Which of the crystals of four elements has the wanted effective hole mass

Search over 12 crystals of four elements for an effective hole mass of 2.275 mₑ, within 0.040 mₑ. Method: PBEsol. Program: GPAW 26.7.0. One candidate per run. Before these calculations, all structures had been relaxed with PBE.

From earlier calculations, the candidates have the following values of minimum direct gap.

```
candidate   structure  minimum direct gap (eV)
Rb3BiSbCl9       P3m1                    2.741
ZnPb2Te2S        P3m1                    0.903
AlGaBP3        C222_1                    1.331
Al4SbAs2P        P3m1                    0.394
YScAl2N4         Pmm2                    0.885
Sr2ZrHfO6        I4/m                    3.809
ZrHfTiO6         P3m1                    1.959
CaBe2CS          P3m1                    2.096
BaZrAg2Te4       Cmm2                    1.499
Tl3BiSbCl9       P3m1                    2.648
AlGaInP3         Imm2                    1.298
TaAlPb2O6      P4/mmm                    1.465
```

Earlier results for crystals of four elements show that a larger minimum direct gap mostly goes with a larger effective hole mass. This guides the choice.

First candidate: TaAlPb2O6, with 0.477 mₑ. The result is below the target. Rb3BiSbCl9 has a larger minimum direct gap (2.741 eV) and is tried next. It gives 1.150 mₑ. This is too low. The next candidate is Sr2ZrHfO6, whose minimum direct gap is larger, at 3.809 eV. It gives 2.279 mₑ. Result: Sr2ZrHfO6, with 2.279 mₑ. This meets the target.